### Screening crystals that contain oxygen for a given density

The aim is to find, among 12 crystals that contain oxygen, one with a density of 7.50 g/cm³, to within 0.20 g/cm³. Candidates are calculated one after another with PBE, using VASP 6.6.1. The mean atomic mass of each candidate is already known and is listed below.

| candidate | mean atomic mass (u) |
|---|---|
| AuO2 (Fd-3m) | 76 |
| BaTi2PbO6 (Pmm2) | 54 |
| ZrNb3O8 (Pmm2) | 41 |
| Mg2NbGeO6 (R3) | 31 |
| FeRuBi2O6 (Cm) | 67 |
| MnO (R-3m) | 35 |
| CaMn2O3 (Cmmm) | 33 |
| BaSrHfNbO6 (P4_2/mmc) | 59 |
| Sc2TeO2 (I4/mmm) | 50 |
| NaNO3 (R32) | 17 |
| Ti3Bi4O12 (C2/m) | 62 |
| Ce2BiO2 (I4/mmm) | 104 |

To choose among the candidates, we use what earlier results show for crystals that contain oxygen: a higher mean atomic mass mostly comes with a higher density.

First calculated: FeRuBi2O6, giving 8.22 g/cm³. That is above the target, so the next candidate has a lower mean atomic mass: BaSrHfNbO6, at 59 u. It gives 7.00 g/cm³. The linear estimate from the last two results is a mean atomic mass of about 62 u. The closest remaining candidate is Ti3Bi4O12 (62 u). It gives 7.62 g/cm³. That matches the target 7.50 g/cm³ within the tolerance, and the search ends after three runs.